We determine at what share of Sn replaced by Hf the lattice parameter b of SiGeSn2O8 (Immm) comes to 6.3677 Å within a tolerance of 0.0030 Å. The calculations are carried out with PBEsol in VASP. Within the present set of calculations, the setting can take only the values 0, 25, 50, 75 and 100 %, and values in between are not accessible.

The first run, at 50 %, gives 6.4118 Å. This value is too high, and since a single run does not show which way to go, a second run is made at 0 %. It gives 6.3665 Å.

With this value inside the tolerance, the search is complete after two runs. If the runs are interpolated, the setting at which the value is exactly 6.3677 Å comes to about 1.3 %.